### Finding a target volume per atom among crystals that contain magnesium

Which of 14 crystals that contain magnesium has a volume per atom of 9.356 Å³, within 1.000 Å³? To find out, the volume per atom is calculated for one candidate at a time with PBE in the unnamed plane-wave code. The following table gives the known mean atomic mass of each candidate.

| candidate | mean atomic mass (u) |
|---|---|
| MgZrH4 (I4/mmm) | 20 |
| Mg2Al (P6_3/mmc) | 25 |
| Mg2CdTe3 (P3m1) | 91 |
| MgS (P4_2/mnm) | 28 |
| NaMg2Si2 (P-3m1) | 26 |
| MgSc2C2 (P6/mmm) | 28 |
| Mg3ZrN2 (P4/mmm) | 32 |
| MgO (P4mm) | 20 |
| CsMg3 (Pmm2) | 51 |
| MgSi3N (Cmmm) | 25 |
| MgZn4O (P3m1) | 50 |
| MgGeSb2 (R3m) | 85 |
| Mg3Sn2N2 (Cmmm) | 48 |
| MgSiSe3 (cubic perovskite) | 58 |

Among crystals that contain magnesium, a higher mean atomic mass has mostly gone together with a larger volume per atom in earlier results, and the search uses this to decide which candidate to try. Taking Mg3Sn2N2 first, we obtain 24.725 Å³. Since the value lies above the target, we turn to a crystal with a lower mean atomic mass, namely MgO with 20 u, and obtain 9.622 Å³. With that, the search is over, since this crystal matches the target within the tolerance after two runs.